### Searching crystals of space group P2/m for a given Young's modulus

One of 11 crystals of space group P2/m is to be found whose Young's modulus is 307.62 GPa, to within 10.00 GPa. PET-MAD-S 1.6+D3(BJ) calculations in UPET 0.3.1 treat one candidate at a time. From earlier calculations, the candidates have the following mean nearest-neighbour distances:

| candidate | mean nearest-neighbour distance (Å) |
|---|---|
| GeSnS4 | 2.46 |
| BiSbTe3 | 3.04 |
| TiPtS4 | 2.40 |
| ScSbTeSe2 | 2.75 |
| BiSbTeSe2 | 2.88 |
| YSc2GaN4 | 2.21 |
| HfPtSe4 | 2.57 |
| HfSi3O8 | 1.80 |
| Ga2Te2ICl | 2.45 |
| SnPb3I8 | 3.22 |
| ZrPtSn2Se8 | 2.61 |

Since earlier results for crystals of space group P2/m mostly pair a larger mean nearest-neighbour distance with a lower Young's modulus, the search is guided by the mean nearest-neighbour distance. The first candidate is HfPtSe4. Its Young's modulus comes out as 51.44 GPa. Since the value is too low, the next candidate has a smaller mean nearest-neighbour distance: HfSi3O8, with 1.80 Å. Result: 445.46 GPa. By a straight line through the last two points, the target lies near a mean nearest-neighbour distance of 2.07 Å. YSc2GaN4, with 2.21 Å, comes closest and gives 302.12 GPa. The search is over: this is the crystal sought. Total: three runs.